To find a crystal among 12 crystals of space group Pm with a bulk modulus of 43 GPa (within 5 GPa), I calculated candidates one at a time using PET-MAD-S 1.6 in UPET.

For each candidate, the mean nearest-neighbour distance is available from earlier calculations:

```
candidate       mean nearest-neighbour distance (Å)
ZnCdHg2S4                                     2.446
Ga2In3SbAsP3                                  2.509
Ga5In3C6                                      2.042
ZrNb3Si4                                      2.510
Cd10Te8SeS                                    2.759
Ga8Sb2As3P3                                   2.423
Ta4Nb4As3P5                                   2.543
Hf3Ti5Si8                                     2.498
Al4GaInN6                                     1.910
Al2Ga3InAs4P2                                 2.418
ZnHg3Te2Se2                                   2.644
AlGa2InBiSbAs2                                2.539
```

Earlier results for crystals of space group Pm show that those with a larger mean nearest-neighbour distance mostly have a lower bulk modulus, which helps guide the choice.

First up is Al2Ga3InAs4P2, which gives 67 GPa.

Since the result is above the target, I picked ZrNb3Si4, with a larger mean nearest-neighbour distance of 2.510 Å, and got 176 GPa.

Against expectation, ZrNb3Si4 lands further from the target, which shows that mean nearest-neighbour distance isn't the only factor. With the last result too high, ZnHg3Te2Se2 follows (mean nearest-neighbour distance 2.644 Å, which is larger), and it gives 43 GPa.

Close enough: this is the crystal that was wanted.